I go through 8 films with (110) faces one by one, calculating the band gap with r2SCAN in VASP, until one is within 0.1 eV of 1.6 eV. The mean nearest-neighbour distance of every candidate is known from earlier calculations. I list them here.

| candidate | crystal structure | film | mean nearest-neighbour distance (Å) |
|---|---|---|---|
| W6C5(110) | C2/m | 4.4 Å | 2.02 |
| SnSeS(110) | Imma | 8.0 Å | 2.56 |
| Al3NiPtRh(110) | P4mm | 8.3 Å | 2.49 |
| LiSi2N3(110) | Cmc2_1 | 9.2 Å | 1.74 |
| RhSb3(110) | Im-3 | 9.8 Å | 2.58 |
| MgO(110) | zinc blende | 16.3 Å | 1.95 |
| NiRu(110) | P4/mmm | 9.1 Å | 2.51 |
| ScAlN2(110) | P4/mmm | 15.0 Å | 2.10 |

Earlier results for films with (110) faces show that those with a larger mean nearest-neighbour distance mostly have a smaller band gap. I use this to choose the next candidate.

Run 1 is LiSi2N3(110), giving 4.2 eV. That is above the target. I move to a larger mean nearest-neighbour distance and take ScAlN2(110) (2.10 Å), which gives 1.5 eV. It matches 1.6 eV within the tolerance, so this is the crystal I wanted.